Which of 15 crystals that contain cobalt has a band gap on the k-point mesh of 2.07 eV, within 0.10 eV? We calculate the band gap on the k-point mesh for one candidate at a time, using PBE+U in VASP 6.6.1. Zero stands for any gap under 0.1 eV. Earlier calculations give the formation energy for each candidate. They are listed in the table below.

```
candidate            formation energy (eV/atom)
CoPbBO4 (Pnma)                           −1.927
Cs6Co2O5 (P4_2/mnm)                      −1.346
V3CoAg4O8 (C2/m)                         −1.591
GdCo4B (P6/mmm)                          −0.270
CsCoTe2O8 (C2/m)                         −1.364
Tl2CoAgF6 (C2/m)                         −1.980
Zn2Cr3CoO8 (C2/m)                        −2.072
CsBa2Co2F9 (R3m)                         −3.227
BaFeCoF7 (C2)                            −3.057
CsRb2CoF6 (P-1)                          −2.737
Zn3Co2O5 (P-1)                           −1.474
EuBe4Co4 (P4_2/nmc)                       0.002
TbCoO3 (Pnma)                            −2.645
Rb2NaCo3F12 (C2/m)                       −2.567
CsCoP3O9 (P1)                            −2.530
```

I used a trend from earlier results for crystals that contain cobalt. In these, a higher formation energy mostly comes with a smaller band gap on the k-point mesh.

Our first candidate is Zn3Co2O5, with a calculated band gap on the k-point mesh of 1.03 eV. The result is below the target. The next candidate should have a lower formation energy. We choose Rb2NaCo3F12, at −2.567 eV/atom. It gives 1.94 eV. The last two results give a linear estimate of about −2.723 eV/atom for the formation energy. Among those left, CsRb2CoF6 is nearest, at −2.737 eV/atom. It gives 2.10 eV. This is within the tolerance. So this crystal is the one, found after three runs.